# On the pressure required for a given entropy at 298 K in BeTe (zinc blende)

Using Quantum ESPRESSO and PBEsol, a series of runs was performed on BeTe (zinc blende) to locate the pressure at which its entropy at 298 K equals 25.06 J/(K·mol of atoms) within 0.06 J/(K·mol of atoms). The setting may take the values 0, 2, 4 and 6 GPa and no others.

Starting at 0 GPa, the calculation returns 26.33 J/(K·mol of atoms). The value from the first run, taken at an end of the range, was too high. Since the search cannot go further in that direction, it proceeds to 2 GPa, where the value is 25.82 J/(K·mol of atoms). The last step went in the right direction but not far enough, so the next run is at 4 GPa, which gives 25.38 J/(K·mol of atoms). According to a straight line through the last two values, the target should be met at roughly 5.5 GPa. The run at 6 GPa, the nearest setting available, gives 25.03 J/(K·mol of atoms). This value meets the target within the tolerance, and the search is therefore complete.